# Finding the biaxial strain in the (001) plane that gives YScAlN3 (Imm2) a chosen minimum direct gap

The question here is at which biaxial strain in the (001) plane the minimum direct gap of YScAlN3 (Imm2) reaches 2.21 eV, within 0.01 eV. We answer it with mBJ calculations in VASP 6.6.1. One thing to keep in mind is that the structures were relaxed with r2SCAN before these calculations were done. The list of possible settings is short: 0, +1.2, +2.4 and +3.6 %. Nothing outside that list can be run.

A first run at 0 % gives 2.03 eV. Since the first run sat at one end of the range and its value was already too low, there is only one direction left to go. So we move to +2.4 %, which gives 2.21 eV. That is within the tolerance of the target, so the search ends here.